Among 11 crystals of the CdI2 type that contain tellurium, the task is to identify a crystal whose formation energy equals -0.2970 eV/atom within 0.0200 eV/atom. Each candidate in turn is calculated with PBE+D3(BJ) in GPAW.

For each candidate, the mean nearest-neighbour distance is already known from earlier calculations. These values are listed below.

| candidate | mean nearest-neighbour distance (Å) |
|---|---|
| NiTe2 | 2.569 |
| TiTe2 | 2.744 |
| NbTe2 | 2.782 |
| TaTe2 | 2.784 |
| RhTe2 | 2.645 |
| PtTe2 | 2.701 |
| ZrTe2 | 2.881 |
| HfTe2 | 2.869 |
| VTe2 | 2.673 |
| PdTe2 | 2.706 |
| IrTe2 | 2.650 |

Earlier results for crystals of the CdI2 type that contain tellurium indicate that a larger mean nearest-neighbour distance mostly goes together with a lower formation energy. The choice of candidates was based on this.

The first calculation is made for PtTe2 and gives -0.4012 eV/atom.

The value falls short of the target, and the search therefore moves to a smaller mean nearest-neighbour distance. For IrTe2, with a mean nearest-neighbour distance of 2.650 Å, the result is -0.2659 eV/atom.

A linear estimate from the two most recent results places the target near a mean nearest-neighbour distance of 2.662 Å. Among the crystals left, VTe2, with 2.673 Å, is closest and yields -0.3009 eV/atom.

This crystal therefore meets the target of -0.2970 eV/atom, and no further candidates need to be examined.